FeCo (CsCl type): pressure for a specified mean nearest-neighbour distance

The pressure that brings the mean nearest-neighbour distance of FeCo (CsCl type) to 2.374 Å ± 0.002 Å is sought, using LDA in VASP. Permitted settings for the runs are 0, 3, 6 and 12 GPa. Intermediate values are not available.

At 0 GPa, the result is 2.393 Å. The current value is too high, and pressure usually brings the atoms closer together. The search therefore moves to 3 GPa. The result there is 2.384 Å.

A straight line through the last two runs reaches the target near 6.3 GPa. The nearest available setting, 6 GPa, gives 2.375 Å. The result lies within the tolerance, and no further runs are needed.